The search covers 14 crystals that contain yttrium, with a band gap of 0.90 eV, within 0.20 eV, as the aim. One candidate at a time is calculated with r2SCAN in the unnamed code. Earlier calculations supply the mean nearest-neighbour distance of the candidates, which the table below collects.

| candidate | mean nearest-neighbour distance (Å) |
|---|---|
| Y2Sc5GaN8 (P4/mmm) | 2.221 |
| YMg2TaO6 (P4/mmm) | 2.127 |
| Y2Ni2Ge (Immm) | 2.641 |
| Y3InO6 (R3) | 2.194 |
| Y2Sc3In3N8 (Cmm2) | 2.273 |
| Y2Ga9InN12 (P1) | 1.964 |
| TbYGa4 (P6/mmm) | 2.671 |
| YRh2Si2 (I4/mmm) | 2.529 |
| YBi (rock salt) | 3.161 |
| YScGe (I4/mmm) | 2.945 |
| Ba2YNbO6 (Fm-3m) | 2.219 |
| YNbSiGeS8 (I-4m2) | 2.252 |
| YInF6 (P4/mmm) | 2.099 |
| YScAl2O6 (I-42m) | 1.937 |

The choice is guided by earlier results for crystals that contain yttrium, in which the band gap is mostly smaller where the mean nearest-neighbour distance is larger.

1. Starting with Y2Ga9InN12, the result is 1.80 eV.
2. Since the result is too high, YMg2TaO6 is taken next, with its larger mean nearest-neighbour distance of 2.127 Å. It gives 1.10 eV.

This is the crystal in question, and no further candidates need be examined.